Objective: find the biaxial strain in the (001) plane at which the minimum direct gap of Hf2TiGeO8 (Cm) reaches 3.414 eV, within 0.005 eV. Method: r2SCAN calculations in VASP. Runs are available only at the following settings: -0.5, 0, +0.5 and +1 %.

The first run, at 0 %, gives 3.488 eV.

Since the result exceeds the target and a single point gives no direction, a probe at +1 % follows. It returns 3.417 eV. This is within tolerance of the target, and the search ends.